We want the biaxial strain in the (100) plane at which BiSbTe2S (Cm) has a band gap of 0.220 eV, give or take 0.007 eV. To find it we run PBE+D3(BJ) calculations with GPAW. Keep in mind, though, that runs are possible at -1.6, -0.8, 0, +0.8 and +1.6 % and nowhere in between.

We start at -1.6 %, which gives 0.340 eV.

The first run lay at the limit of the available settings, and its value is too high. Of the settings left, 0 % is taken next. The result is 0.256 eV.

The linear estimate from the last two runs is about +0.69 %. We take +0.8 %, as close as we can get, which gives 0.225 eV.

That result is within the tolerance, and the search ends.